I looked for a minimum direct gap of 1.8 eV, within 0.1 eV, among 11 films that contain oxygen. Each candidate was calculated in turn, using RPBE in SIESTA. Below is what earlier calculations give for the mean nearest-neighbour distance of each candidate.

```
candidate         crystal structure                    film  mean nearest-neighbour distance (Å)
SnO2(001)                         –  8 Å, Sn at the surface                                2.041
SiO2(100)                    rutile                   8.4 Å                                1.757
In2O3(10-11)                   R-3c                   9.2 Å                                2.120
Si2Sn3O10(001)                    –  8 Å, Si at the surface                                1.827
ZrSiO4(110)                I4_1/amd                   4.7 Å                                1.755
Hf2Sn3O10(001)                    –  8 Å, Hf at the surface                                2.013
Zr3Hf3Se4O8(001)                  –  8 Å, Se at the surface                                2.217
GeO2(0001)                   P3_221                   7.7 Å                                1.805
Zr3Hf3S4O8(001)                   –   8 Å, S at the surface                                2.174
SiGeO4(110)                  I4_1md                   6.5 Å                                1.796
TiO2(100)                  P4_2/mnm                  11.5 Å                                1.892
```

Earlier results for films that contain oxygen show that those with a larger mean nearest-neighbour distance mostly have a smaller minimum direct gap. I used that to pick the next candidate.

In2O3(10-11) came first, with a result of 0.7 eV.

The result was below the target. So I went to a smaller mean nearest-neighbour distance and chose Hf2Sn3O10(001) (2.013 Å). That gave 1.2 eV.

A linear estimate from the last two results points to a mean nearest-neighbour distance near 1.885 Å. The closest remaining candidate is TiO2(100) (1.892 Å). The result was 2.0 eV.

I stopped the search after three runs. We were aiming at 1.8 eV, and the crystal did not turn up. From the results and the search rule, its mean nearest-neighbour distance should be between 1.892 Å and 2.013 Å. There is no untried candidate in that range. The nearest result was for TiO2(100), at 2.0 eV.